Runs with SevenNet-l3i5 in SevenNet 0.13.0 are used to find a crystal with a bulk modulus of 190.63 GPa, within 6.00 GPa. There are 11 crystals that contain tin to choose from, and they are calculated one at a time. The following table gives the mean nearest-neighbour distance of each candidate. The values come from earlier calculations.

| candidate | mean nearest-neighbour distance (Å) |
|---|---|
| VSn3Se2S6 (C2) | 2.50 |
| Sr2ZrSnO6 (P4/mmm) | 2.23 |
| Si3SnO8 (Imm2) | 1.80 |
| CoCu5Sn6 (R-3) | 2.56 |
| SiGeSnN4 (I2_12_12_1) | 1.82 |
| Si3Sn2Pb3 (Pm) | 2.62 |
| HfGe2SnO8 (P-1) | 1.94 |
| Mg2SiSnN4 (C2) | 1.91 |
| SrCaSn2Se6 (Fm-3m) | 2.86 |
| Si3Sn2C (P321) | 2.10 |
| MgNi2Sn (Heusler) | 2.67 |

Among crystals that contain tin, a larger mean nearest-neighbour distance mostly goes with a lower bulk modulus. The search uses this to pick candidates. The first run is for VSn3Se2S6. It gives 33.48 GPa. This is below the target. The next crystal is Si3SnO8, whose mean nearest-neighbour distance of 1.80 Å is smaller. It gives 239.49 GPa. The last two results define a straight line. It reaches the target at a mean nearest-neighbour distance of about 1.97 Å. HfGe2SnO8 is nearest among those left, at 1.94 Å, and it gives 194.38 GPa. The tolerance is met. The search ends after three runs.